The in-plane stress of Ni3RuSi8 (Cmmm) was to be brought to -1.87 GPa, within 0.20 GPa, by choosing the biaxial strain in the (001) plane. Each run used MACE-MPA-0 in MACE. Runs were possible only at -1, -0.5, +0.5 and +1 %.

At -0.5 %, the first run gave -0.89 GPa.

The last value came out too high. As more stretching needs more tensile stress, the appropriate side was clear, and -1 % produced -1.87 GPa. Target met at -1 %, with -1.87 GPa, after two runs.